Screening of films with (010) faces for work function

Which of 14 films with (010) faces has a work function of 4.519 eV, within 0.040 eV? The work function is calculated for one candidate at a time with WC in SIESTA 5.4.2. The table lists the mean nearest-neighbour distance of each candidate as obtained in earlier calculations.

| candidate | crystal structure | film | mean nearest-neighbour distance (Å) |
|---|---|---|---|
| TiPdSi2(010) | P2_1/m | 5.3 Å | 2.440 |
| HfWO4(010) | Pmmm | 3.4 Å | 1.995 |
| CaSb2(010) | P2_1/m | 10.7 Å | 3.061 |
| PdS2(010) | Pbca | 8.4 Å | 2.164 |
| InPdSn(010) | – | 7 Å, Sn at the surface | 2.833 |
| Cd4PbS5(010) | C2/m | 5.8 Å | 2.654 |
| CsK4(010) | C2/m | 7.4 Å | 4.313 |
| Pt2Si(010) | Pnma | 7.3 Å | 2.422 |
| AlIn2Sn3(010) | – | 10 Å, Al at the surface | 2.972 |
| GaInPd(010) | – | 7 Å, Ga at the surface | 2.698 |
| NiPtSi2(010) | Pmn2_1 | 10.8 Å | 2.341 |
| W3Mo2Si10(010) | Fmmm | 7.8 Å | 2.552 |
| ZrMoP2(010) | Imm2 | 6.8 Å | 2.498 |
| InAuPd(010) | – | 7 Å, Au at the surface | 2.752 |

Among films with (010) faces, a larger mean nearest-neighbour distance has mostly gone with a smaller work function in earlier results. The choice of candidates follows this rule.

For PdS2(010), the first candidate, the work function comes out as 4.937 eV. The value is too high. Pt2Si(010) is calculated next, because its mean nearest-neighbour distance of 2.422 Å is larger. The result is 4.889 eV. To lower the result, Cd4PbS5(010), with a larger mean nearest-neighbour distance of 2.654 Å, is calculated next: 4.549 eV. This meets the target of 4.519 eV within the tolerance, so the crystal is the one looked for.